At which biaxial strain in the (110) plane does the density of TlPd3 (I4/mmm) come to 13.35 g/cm³, within 0.01 g/cm³? I settle this with PET-OMAD-S calculations in UPET. The protocol allows runs at 0, +0.5, +1 and +1.5 % and at no other settings.

The first run, at 0 %, gives 13.52 g/cm³.

The last run left the value too high. Given that stretching a crystal usually lowers its density, the next setting should be +0.5 %. With it I get 13.47 g/cm³.

From a straight line through the last two results, I expect the target near +1.70 %. At +1.5 %, the nearest setting I can use, the result is 13.35 g/cm³.

This is within the tolerance, so I stop here.